## Selection by band gap among crystals of four elements

PBEsol calculations in GPAW are used to identify, among 11 crystals of four elements, a crystal whose band gap equals 1.8 eV within 0.1 eV. One candidate is calculated at a time. Structural relaxation was performed separately, using PBE, before the properties were computed.

For every candidate, the mean atomic mass is already available and is listed below.

```
candidate   structure  mean atomic mass (u)
VCu3Se2S2        Cmm2                  58.0
Ti2SnPbO6        P4mm                  51.8
LaIn2BO6          R32                  47.5
W2MoSiGe5          C2                  95.0
Sr2TaBiO6        Pmm2                  66.1
HfFePdSi2       I-4m2                  79.4
Zr2HfCN2         C2/c                  66.8
MgCd3Te2S2       P3m1                  85.1
NaCuHgI4         P222                 113.5
LaYTa2O8           P1                  59.8
SrHfAl2O6      P4/mmm                  41.6
```

For crystals of four elements, it is known from earlier results that the band gap is mostly smaller where the mean atomic mass is higher. This relation is applied when candidates are chosen. A value of 2.9 eV is obtained for LaYTa2O8, the first candidate. Since this result is too high, a crystal with a higher mean atomic mass is selected next: HfFePdSi2, with 79.4 u, which gives 0.0 eV. Linear estimation based on the last two results indicates a mean atomic mass of roughly 67.2 u. The candidate nearest to this, Zr2HfCN2 at 66.8 u, results in 0.0 eV. As the result is too low, Sr2TaBiO6 is calculated next, its mean atomic mass of 66.1 u being lower. It yields 1.8 eV. With this value, the target of 1.8 eV is reached, and this crystal was taken as the answer after four runs.